The volume per atom is to be calculated with PBE in the unnamed code, one crystal at a time, until one of 12 crystals that contain germanium is found with a value of 26.34 Å³, within 0.80 Å³.

For every candidate, the mean atomic mass is known in advance:

```
candidate,structure,mean atomic mass (u)
FeCo3Ge4,C2/m,65
GaGe,zinc blende,71
Ge3BiN,Pm-3m,88
Y3Ge,Cu3Au type,85
GeCl3,I4/mmm,45
GeSe3,Cu3Au type,77
Si5Ge,Imm2,36
Al3RuGe2,P4mm,55
Sr2Ge2As,P-3m1,79
Tl2Cu2GeTe,P-3m1,123
TiMoGe4,Cmmm,72
Tl2Ge,Pn-3m,160
```

Among crystals that contain germanium, a higher mean atomic mass has mostly gone together with a larger volume per atom in earlier results. The search uses this as a guide.

We start with TiMoGe4. Its volume per atom comes out as 15.77 Å³.

Since the value is too low, the next crystal should have a higher mean atomic mass. The choice is Tl2Cu2GeTe, at 123 u, and it yields 26.28 Å³.

The result matches the target of 26.34 Å³ within the tolerance, and this crystal is the one sought. The search ends after two runs.